### The ionisation energy of sheets that contain platinum: a search for a target value

There are 16 sheets that contain platinum to choose from. The aim is an ionisation energy of 6.06 eV, within 0.07 eV. Candidates are calculated one after the other with PBE+D3(BJ) in GPAW 26.7.0. Earlier calculations give the band gap for every candidate. The following table lists them.

| candidate | form | band gap (eV) |
|---|---|---|
| HfPtS4 | 3 layers | 0.824 |
| VPt2Se6 | 2 layers | 0.170 |
| PdPtS4 | 2 layers | 0.181 |
| Pt5Se8S2 | single layer | 1.281 |
| PtO2 | 2 layers | 1.520 |
| HfPt3Se8 | single layer | 0.626 |
| Zr2PtSnS8 | single layer | 0.931 |
| NiPtO4 | 2 layers | 0.567 |
| Hf4PtSe2S8 | single layer | 0.852 |
| Pt3SnS8 | 2 layers | 0.881 |
| Pt3SnSe6S2 | 2 layers | 0.608 |
| HfPtSe4 | single layer | 0.604 |
| Pt2SnS6 | single layer | 1.993 |
| PtSn2Se4S2 | single layer | 1.001 |
| PtS2 | parallel, S over S | 1.326 |
| HfPt2S6 | single layer | 1.517 |

For sheets that contain platinum, earlier results indicate that the band gap and the ionisation energy tend to rise together. This informs which candidate to try.

First, VPt2Se6 is calculated. Its ionisation energy is 4.95 eV. Too low. We move to a larger band gap and select PtSn2Se4S2, with 1.001 eV. There the value is 5.68 eV. On a linear estimate, the target corresponds to a band gap of about 1.434 eV. The nearest remaining candidate is HfPt2S6, with a band gap of 1.517 eV. It yields 6.16 eV. A straight line through the two latest results suggests a band gap of about 1.409 eV. Since PtS2 lies nearest, at 1.326 eV, it is calculated next. The value is 6.03 eV. This is the crystal we were looking for.